### LiH2N (I-4): dependence of the mean nearest-neighbour distance on biaxial strain in the (110) plane

Calculations with PBEsol in the unnamed code were used to find the biaxial strain in the (110) plane that brings the mean nearest-neighbour distance of LiH2N (I-4) to 1.280 Å within 0.001 Å. The computed settings are restricted to -4.5, -3, -1.5 and 0 %.

The initial calculation at 0 % yields 1.291 Å.

Because stretching a crystal usually moves its atoms apart and the present value is too high, setting −1.5 % was taken next. It gave 1.287 Å.

A straight line through the last two runs reaches the target at about −4.1 %. The nearest available setting is −4.5 %, which gives 1.281 Å.

This value lies within the tolerance of the target, and the search stops here.